The question is at which biaxial strain in the (111) plane the mean nearest-neighbour distance of LiHgP (half-Heusler) reaches 2.6629 Å, within 0.0010 Å. Calculations with PBE in Quantum ESPRESSO answer it. Only the settings 0, +1, +2 and +3 % are available for runs.

Run 1: 0 %. Result: 2.6673 Å. Run 1 used the outermost setting. The value was above the target. Settings past this end do not exist. The search therefore continues inward with +2 %. This run gives 2.6542 Å. A linear estimate from the last two runs gives about +0.7 %. The closest setting available is +1 %. The run there gives 2.6605 Å. Between 0 % and +1 % there is no further setting. Their results enclose the target of 2.6629 Å. Each result is outside the tolerance. The nearest is +1 %. It gives 2.6605 Å. The target would be reached at about +0.6 % on a straight line.

The table below lists all runs described above, in the order in which they were made.

```
strain (%)  mean nearest-neighbour distance (Å)
0                                        2.6673
2                                        2.6542
1                                        2.6605
```